**How the strain along [100] under uniaxial stress changes the density of TlPd5As (P4/mmm)**

In this example we search for a value of the strain along [100] under uniaxial stress. At that value, the density of TlPd5As (P4/mmm) should be 11.566 g/cm³, give or take 0.005 g/cm³. We use r2SCAN in VASP for every run. Keep in mind that only a few settings are available. They are -2, -1, 0, +1 and +2 %.

At 0 %, the first calculation yields 11.618 g/cm³. The current value is too high. Here the physics helps, since stretching a crystal usually lowers its density. The next setting is therefore +2 %. It gives 11.565 g/cm³. The result is close enough to the target of 11.566 g/cm³. We can stop the search now. Interpolating between our results gives a more precise estimate. The value 11.566 g/cm³ would be reached at roughly +1.96 %.